For WS2 (single layer), the share of S replaced by Se was sought at which the mean nearest-neighbour distance equalled 2.4306 Å to within 0.0040 Å. The mean nearest-neighbour distance was calculated with GFN1-xTB using tblite 0.8.0. Runs were possible only at the following settings: 0, 16.7, 66.7, 83.3 and 100 %.

Starting at 83.3 %, the calculation gave a value of 2.4761 Å.

Being too high, the result called for a second run, since one run alone did not indicate the direction. At 66.7 %, the value was 2.4636 Å.

The last two results, joined by a straight line, pointed to roughly 23 %. Since 16.7 % was the nearest available setting, the run was made there, giving 2.4280 Å.

The value was within the tolerance, so the search concluded after three runs.

Every run mentioned above appears in the following table, arranged in the order of execution.

| share replaced (%) | mean nearest-neighbour distance (Å) |
|---|---|
| 83.3 | 2.4761 |
| 66.7 | 2.4636 |
| 16.7 | 2.4280 |